At which strain along [001] under uniaxial stress does the volume per atom of TiTaC2 (P2/m) reach 10.42 Å³, within 0.01 Å³? This section answers the question with PET-OMAD-S calculations in UPET. You may choose only among -1.5, -0.75, 0, +0.75 and +1.5 %, since no other settings can be run.

We start at -0.75 %. This gives 10.39 Å³. We know that stretching a crystal usually gives it more volume. With the current value too low, this points to 0 % as the next setting, which gives 10.43 Å³. That is close enough to 10.42 Å³, and no further runs are needed. Between the runs, an interpolation gives about -0.188 % as the point where the value equals 10.42 Å³ exactly.